### Worked solution: a target volume per atom among crystals that contain arsenic

Here I look among 12 crystals that contain arsenic for one with a volume per atom of 24.01 Å³ within 0.40 Å³, calculating each candidate in turn with LDA in SIESTA 5.4.2.

The table lists the mean atomic mass, which I already have for all candidates.

| candidate | structure | mean atomic mass (u) |
|---|---|---|
| InBAsN | Pmm2 | 53.6 |
| In3As2P | I-4m2 | 87.5 |
| AlGa4Sb2As2P | Cm | 73.0 |
| ZnSnAs2 | I-42d | 83.5 |
| GaIn4As4N | Imm2 | 84.3 |
| GaB3As4 | R3m | 50.2 |
| InBAsP | R3m | 57.9 |
| TiVAs | P4/nmm | 57.9 |
| NiAs | NiAs type | 66.8 |
| CdSiSbAs | I2_12_12_1 | 84.3 |
| Ca2MgAsN | P4/mmm | 38.7 |
| Ga7As3N4 | R3m | 54.9 |

In earlier results for crystals that contain arsenic, the volume per atom is mostly larger when the mean atomic mass is higher. This tells me which candidate to try. I start with In3As2P, whose volume per atom comes out as 26.90 Å³. The value is too high, so the next candidate is ZnSnAs2, with a lower mean atomic mass of 83.5 u. It yields 24.56 Å³. Too high. I move to a lower mean atomic mass and choose AlGa4Sb2As2P (73.0 u), which gives 24.00 Å³. With this I have found the crystal for the target of 24.01 Å³ after three runs.